We want the mean nearest-neighbour distance of BN (P6_3/mmc) to equal 1.463 Å, within 0.001 Å. The setting we vary is the biaxial strain in the (0001) plane. Each run is a rev-vdW-DF2 calculation in VASP 6.6.1. Keep in mind that only a few settings are available. They are -0.5, 0, +0.5 and +1 %.

Let us start with 0 %. The result is 1.449 Å. The current value is too low. Here the physics helps, since stretching a crystal usually moves its atoms apart. The next setting is therefore +1 %. It gives 1.464 Å. This result is within the tolerance. No more runs are needed. The runs also allow an interpolation. It puts the setting for exactly 1.463 Å at about +0.933 %.